The task is to find, among 11 films that contain tin, one with an ionisation energy of 3.78 eV within 0.10 eV. Candidates are calculated one after another using PBEsol in VASP 6.6.1.

The table below lists the mean nearest-neighbour distance of every candidate, taken from earlier calculations.

| candidate | crystal structure | film | mean nearest-neighbour distance (Å) |
|---|---|---|---|
| SnPb4Se3S2(11-20) | R-3m | 4.2 Å | 2.719 |
| BaSnPbO4(001) | – | 13 Å, Pb at the surface | 2.231 |
| GeSnS2(010) | Cm | 5.9 Å | 2.426 |
| MgSnPbSe3(11-20) | P3m1 | 6.2 Å | 2.665 |
| MgSnO3(001) | C2/m | 12.0 Å | 1.965 |
| Ca2ZrSnS6(010) | P2_1/c | 7.0 Å | 2.469 |
| Ba2SnO4(001) | I4/mmm | 6.6 Å | 2.285 |
| Sn4Pb2Te3Se3(110) | P2/m | 3.8 Å | 2.762 |
| TiSnSe4(110) | Imma | 10.4 Å | 2.511 |
| Mg2Sn(110) | antifluorite | 4.8 Å | 2.878 |
| SnSiO4(010) | P2_12_12 | 7.4 Å | 1.752 |

To guide the choice, we rely on earlier results for films that contain tin: where the mean nearest-neighbour distance is larger, the ionisation energy is mostly lower. The search begins with BaSnPbO4(001), for which the result is 5.17 eV. The result is above the target, so we move to a crystal with a larger mean nearest-neighbour distance. We choose MgSnPbSe3(11-20) (2.665 Å), which gives 4.47 eV. Since the value is too high, we try Mg2Sn(110), whose mean nearest-neighbour distance is larger at 2.878 Å. The result is 3.84 eV. That is within the tolerance, so the search ends here after three runs.